**The strain normal to the plane of Nb2P5 (Pnma) as a function of biaxial strain in the (001) plane**

At what biaxial strain in the (001) plane would the strain normal to the plane of Nb2P5 (Pnma) reach 0.933 %, within 0.090 %? Calculations with SevenNet-0 in SevenNet were used to find out. Only a fixed set of settings was available for the simulations: -1, -0.5, +0.5 and +1 %.

The first run, at -0.5 %, gave 0.461 %.

With the current value too low, the search drew on a basic fact: a crystal that is stretched in a plane usually gets thinner across it. Following it, the next run was made at -1 % and gave 0.896 %.

This settled it: -1 % gave 0.896 %, meeting the target of 0.933 % after two runs.